For AlCoNiPt (Pmmm), the strain along [001] under uniaxial stress is to be found at which the maximum atomic spin moment comes to 1.077 μB, with a tolerance of 0.005 μB. The runs are done with LDA in VASP 6.6.1. The crystal structures had been relaxed with PBEsol before these calculations. Runs can be performed at the following settings only: -2, -1, 0, +1 and +2 %.

A first run at 0 % gives 1.098 μB.

This lies above the target. To see which way to go, a second run is made at -1 %, which gives 1.075 μB.

The target of 1.077 μB is reached within the tolerance. No further settings were tried.